## Selection of crystals of three elements by Debye temperature

This search looked among 13 crystals of three elements for one with a Debye temperature of 401.1 K, within 20.0 K. Candidates were calculated one after another using PET-OMat-S in UPET. Values of the mean nearest-neighbour distance were available from earlier calculations for all candidates. They are collected in the table below.

| candidate | mean nearest-neighbour distance (Å) |
|---|---|
| Ti7CN6 (R-3m) | 2.128 |
| NiCuSn3 (P3m1) | 2.695 |
| LiCo2O4 (Imma) | 1.880 |
| Nb5VN6 (P-6m2) | 2.195 |
| TiNbCo6 (P4/mmm) | 2.535 |
| CoWGe (P-62m) | 2.415 |
| NiRu3Si8 (Cmmm) | 2.408 |
| AlCoCu2 (Immm) | 2.456 |
| WMoO6 (P4/mmm) | 1.915 |
| InBO3 (R-3c) | 1.550 |
| Co2NiAg (P4mm) | 2.483 |
| HfZnPd6 (P4/mmm) | 2.772 |
| TiTaRe2 (P4mm) | 2.728 |

Candidates were chosen using a trend seen in earlier results for crystals of three elements, where a larger mean nearest-neighbour distance mostly came with a lower Debye temperature. The first candidate was Co2NiAg, with a Debye temperature of 359.2 K. Being too low, this pointed to a crystal with a smaller mean nearest-neighbour distance. The choice was NiRu3Si8, with 2.408 Å, and it gave 397.9 K. With this, the crystal matching 401.1 K had been found, after two runs.